## Screening films with (11-20) faces for a target electron affinity

Which of 13 films with (11-20) faces has an electron affinity within 0.100 eV of 3.558 eV? Candidates are calculated one by one with revPBE+D3(BJ) in CP2K. Before the present calculations, each structure was relaxed with PBE.

The table lists the band gap of each candidate, taken from earlier calculations.

| candidate | crystal structure | film | band gap (eV) |
|---|---|---|---|
| AlGaO3(11-20) | R-3 | 7.4 Å | 2.245 |
| Si2GeC(11-20) | R3m | 3.6 Å | 0.874 |
| Al2AsP(11-20) | R3m | 7.9 Å | 1.353 |
| Cs2RbTlI4(11-20) | – | 11 Å, Tl at the surface | 3.573 |
| InBP2(11-20) | R3m | 7.4 Å | 0.641 |
| Ga2SbAs(11-20) | P3m1 | 4.2 Å | 1.605 |
| InAlN2(11-20) | P3m1 | 6.7 Å | 1.204 |
| GaInAsN(11-20) | P3m1 | 3.7 Å | 1.368 |
| GaInCu2O4(11-20) | P-3m1 | 8.0 Å | 0.182 |
| AlH3(11-20) | R-3c | 4.5 Å | 3.087 |
| LaGaO3(11-20) | R-3c | 11.2 Å | 2.603 |
| CsRbI2(11-20) | – | 11 Å, Rb at the surface | 3.582 |
| AlB3N4(11-20) | P3m1 | 4.1 Å | 1.758 |

The candidates are films with (11-20) faces. For such films with (11-20) faces, earlier results link a larger band gap with a smaller electron affinity in most cases. The choice relies on this link. Al2AsP(11-20) is calculated first and gives 4.104 eV. To bring the value down, AlB3N4(11-20) is calculated next, with a larger band gap of 1.758 eV. It yields 3.378 eV. Joining the two most recent results by a straight line indicates a band gap of about 1.658 eV. Among those left, Ga2SbAs(11-20) (1.605 eV) lies nearest and gives 3.498 eV. The value falls inside the tolerance. This is the crystal the search was for.